# Tuning the lattice parameter b of Fe3Co3Ni2 (Pmmm) by pressure

For Fe3Co3Ni2 (Pmmm), the pressure is sought that gives a lattice parameter b of 3.464 Å, with a tolerance of 0.002 Å. All runs use PBEsol in VASP. The available settings are limited to 0, 2, 4 and 6 GPa, and each run uses one of these.

The first run is made at 2 GPa and gives 3.485 Å. The current result is too high. It is known that pressure usually shortens the lattice parameters, so the search moves to 4 GPa, where the value is 3.474 Å.

On a linear estimate the target lies at about 5.8 GPa. Of the settings available, 6 GPa is nearest. It gives 3.463 Å. The value is within the tolerance, which ends the search after three runs.